The search covers 10 crystals that contain osmium, looking for a maximum zone-centre phonon frequency without LO shift of 298.6 cm⁻¹ with a tolerance of 10.0 cm⁻¹. Each candidate is calculated separately with PBE in SIESTA. For each candidate, the mean nearest-neighbour distance is known from earlier calculations and appears in the following table.

| candidate | structure | mean nearest-neighbour distance (Å) |
|---|---|---|
| OsSb2 | Pnnm | 2.6708 |
| LuYMgOs | F-43m | 3.0299 |
| OsAs2 | Pnnm | 2.4827 |
| OsSi | P2_13 | 2.3952 |
| OsP2 | Pnnm | 2.2977 |
| LuYZnOs | F-43m | 2.9657 |
| ZrOs | CsCl type | 2.8453 |
| Ca2OsH6 | Fm-3m | 1.9149 |
| LuYAuOs | F-43m | 2.9917 |
| LuYCuOs | F-43m | 2.9346 |

For crystals that contain osmium, earlier results link a larger mean nearest-neighbour distance with a lower maximum zone-centre phonon frequency without LO shift in most cases, which indicates where to look next.

1. First, ZrOs is calculated, giving a maximum zone-centre phonon frequency without LO shift of 183.1 cm⁻¹.
2. The next candidate, OsSb2, has a smaller mean nearest-neighbour distance of 2.6708 Å, chosen because the last result was too low. Its result is 222.9 cm⁻¹.
3. A straight line through the last two results puts the target at a mean nearest-neighbour distance of about 2.3389 Å. Of the remaining candidates, OsP2 comes nearest with 2.2977 Å and gives 523.2 cm⁻¹.
4. The last two results, taken along a straight line, suggest a mean nearest-neighbour distance of roughly 2.5767 Å. Among the candidates left, OsAs2 with 2.4827 Å is the closest match and gives 303.7 cm⁻¹.

With this result the crystal sought is found, and no further candidates are examined.